To find a density of states near the Fermi level of 1.398 states/eV per atom, within 0.050 states/eV per atom, among 12 films with (11-20) faces, we evaluate the candidates one at a time with PBEsol in the unnamed code.

Earlier calculations give the mean nearest-neighbour distance of each candidate, as the table below lists.

```
candidate          crystal structure                     film  mean nearest-neighbour distance (Å)
Co2RhRu2(11-20)                  R3m                    6.5 Å                                2.447
ZrHfCN(11-20)                    R3m                    8.1 Å                                2.185
Ti2SeS(11-20)                  P-6m2                    6.6 Å                                2.382
Ni2AsP(11-20)                  P-6m2                    3.5 Å                                2.215
Li2Mg4CoAu(11-20)               R-3m                    6.8 Å                                2.664
HfNb2(11-20)                   P-3m1                    9.4 Å                                2.734
GaInP2(11-20)                   R-3m                    3.7 Å                                2.376
Al2InAsN2(11-20)                P3m1                    8.7 Å                                2.004
Zr2CS(11-20)                P6_3/mmc                    8.5 Å                                2.317
Ta2AsP(11-20)                      –  10 Å, As at the surface                                2.503
Ta10B3P5C2(11-20)                  –    8 Å, C at the surface                                2.253
CoCu3(11-20)                    R-3m                    6.2 Å                                2.405
```

The choice follows a trend from earlier results for films with (11-20) faces: those with a larger mean nearest-neighbour distance mostly have a higher density of states near the Fermi level.

The search starts with ZrHfCN(11-20), whose density of states near the Fermi level comes out at 0.261 states/eV per atom. That is too low, so the next candidate has a larger mean nearest-neighbour distance: HfNb2(11-20), at 2.734 Å. It gives 1.411 states/eV per atom. With this result, the search has found the crystal it looks for.